Target: an in-plane stress of 0.893 GPa for Cu2HgGeS4 (I-42m), within 0.200 GPa. Calculations with PBEsol in VASP 6.6.1 search over biaxial strain in the (001) plane. The search is limited to runs at -2, -1, +1 and +2 %.

A first calculation at -2 % yields -1.770 GPa.

It is known that more stretching needs more tensile stress. With the current value too low, the next setting is -1 %, giving -0.854 GPa.

A straight line through the last two runs reaches the target at about +0.9 %. The nearest available setting, +1 %, gives 0.784 GPa.

The result lies within tolerance, and the search is complete after three runs.